The aim is to find, among 9 crystals of three elements, one with a volume per atom of 28.389 Å³, within 0.700 Å³. We calculate the volume per atom for one candidate at a time with r2SCAN+rVV10+SOC in the unnamed plane-wave code. For each candidate, the mean atomic mass is already available:

```
candidate         mean atomic mass (u)
Zn4PbTe5 (R3m)                   110.7
Si4SnC5 (R3m)                     29.1
Cu2AgSn (P-6m2)                   88.4
TiSi4C5 (R3m)                     22.0
In2AuCl3 (P-3m1)                  88.8
TaNbP2 (P-6)                      84.0
Zr3C2N (I4/mmm)                   52.0
InAg2Ge (P4/mmm)                 100.8
Hf3C2N (I4/mmm)                   95.6
```

Earlier results for crystals of three elements show that those with a higher mean atomic mass mostly have a larger volume per atom. This helps decide which candidate to try next. A first calculation for Zr3C2N gives a volume per atom of 12.668 Å³. Too low. We move to a higher mean atomic mass and try InAg2Ge (100.8 u), which gives 18.781 Å³. Since that is too low, we pick Zn4PbTe5, whose mean atomic mass is higher at 110.7 u. Its result is 31.032 Å³. After three runs, the search ends without a match. Going by the results so far and the rule behind the search, the crystal we want should have a mean atomic mass between 100.8 u and 110.7 u, but none of the untried candidates falls in that range. The nearest result was Zn4PbTe5's, at 31.032 Å³.